Target: a mean nearest-neighbour distance of 2.76 Å, with a tolerance of 0.04 Å. Candidates: 12 crystals that contain molybdenum. Each is calculated in turn with vdW-DF3-opt2 in Quantum ESPRESSO. The mean atomic mass of each candidate is already known and listed below:

| candidate | structure | mean atomic mass (u) |
|---|---|---|
| MoB | Cmcm | 53.38 |
| Zr3MoSi2 | Fmm2 | 70.97 |
| HfMoSi | Fmmm | 100.84 |
| MgMoO4 | I4_1/a | 30.71 |
| PtMo | Pmma | 145.52 |
| V3MoSi2 | Fmm2 | 50.82 |
| Ta3Mo2 | R-3m | 146.95 |
| Ti3Mo2 | R-3m | 67.10 |
| Ti3MoSi2 | Fmm2 | 49.29 |
| MoS2 | P6_3/mmc | 53.36 |
| ZnMoO4 | I4_1/a | 37.55 |
| Ta3MoSi2 | Fmm2 | 115.83 |

Among crystals that contain molybdenum, a higher mean atomic mass has mostly gone with a larger mean nearest-neighbour distance in earlier results, and this guides which candidate we try.

For Ti3Mo2, the first crystal calculated, the mean nearest-neighbour distance is 2.64 Å. Because the result is too low, Zr3MoSi2 is calculated next. Its mean atomic mass of 70.97 u is higher, and it yields 2.69 Å. That's too low, so next is a crystal with a higher mean atomic mass: HfMoSi, at 100.84 u. It gives 2.61 Å. HfMoSi does not follow the rule of thumb: its result lies further from the target. Other things besides the mean atomic mass matter, and the search continues. Because the result is too low, Ta3MoSi2 is calculated next. Its mean atomic mass of 115.83 u is higher, and it yields 2.58 Å. This step, to Ta3MoSi2, went against the expected trend and away from the target. So the mean atomic mass is only part of the picture, and the search continues. Because the result is too low, PtMo is calculated next. Its mean atomic mass of 145.52 u is higher, and it yields 2.74 Å. That matches the target within the tolerance. This crystal is the one we were looking for.